In this part we want to find the pressure at which the lattice parameter c of HfVSi4 (Amm2) reaches 12.965 Å, within 0.050 Å. To answer this we ran calculations with SevenNet-0 in SevenNet 0.13.0. The calculations could be done at 0, 5, 10 and 20 GPa only.

The run at 0 GPa comes out at 13.427 Å.

Since pressure usually shortens the lattice parameters and our value was too high, it made sense to try 5 GPa next. That run gave 13.216 Å.

A linear estimate based on the last two runs gives about 10.9 GPa. We ran 10 GPa, as close to that as possible, and obtained 13.076 Å.

The direction was right but the step too short. At 20 GPa, further along, the result is 12.824 Å.

So the search ends without a match. The results for the neighbouring settings 10 GPa and 20 GPa bracket 12.965 Å, but both are outside the tolerance. We report 10 GPa, which is closest with 13.076 Å. A straight-line estimate between the two gives about 14.4 GPa.

For reference, the following table collects every run described above in the order they were done.

```json
[
  {"pressure (GPa)": 0, "c (Å)": 13.427},
  {"pressure (GPa)": 5, "c (Å)": 13.216},
  {"pressure (GPa)": 10, "c (Å)": 13.076},
  {"pressure (GPa)": 20, "c (Å)": 12.824}
]
```